# Looking through crystals of space group C2/m for a given density

The task here is to find, among 11 crystals of space group C2/m, a crystal whose density is 8.31 g/cm³ within 0.30 g/cm³. Each candidate is calculated in turn with MACE-MPA-0 in MACE 0.3.16.

For every candidate we already know the mean atomic mass, as given in the following table.

| candidate | mean atomic mass (u) |
|---|---|
| LaTaO4 | 63.98 |
| YSc2GaN4 | 38.07 |
| Ti2NiS4 | 40.38 |
| Mg2ZnO3 | 27.00 |
| Y2ScAg3O6 | 53.53 |
| Sc7AlN8 | 28.36 |
| Bi4PClO4 | 96.63 |
| CrMoSi4 | 43.38 |
| Ir6Ru | 179.20 |
| Co3Ni3Pt2 | 92.88 |
| VWSi4 | 57.85 |

For crystals of space group C2/m, earlier results indicate that the density is mostly higher where the mean atomic mass is higher. The choice of candidates follows this trend.

Starting with Y2ScAg3O6, we obtain a density of 5.50 g/cm³.

The result lies below the target, and we therefore turn to a crystal with a higher mean atomic mass: Co3Ni3Pt2, whose mean atomic mass is 92.88 u. It gives 12.45 g/cm³.

If the value changed linearly with the mean atomic mass, the target would lie at about 69.44 u. Of the candidates still open, LaTaO4 (63.98 u) is the closest, and it gives 6.26 g/cm³.

At this point the search has come up empty. Read through the rule that steered the search, the results so far suggest that the crystal we want should have a mean atomic mass between 63.98 u and 92.88 u. None of the candidates we have not yet tried has a value in that window. Of all the crystals computed, LaTaO4 came closest, at 6.26 g/cm³.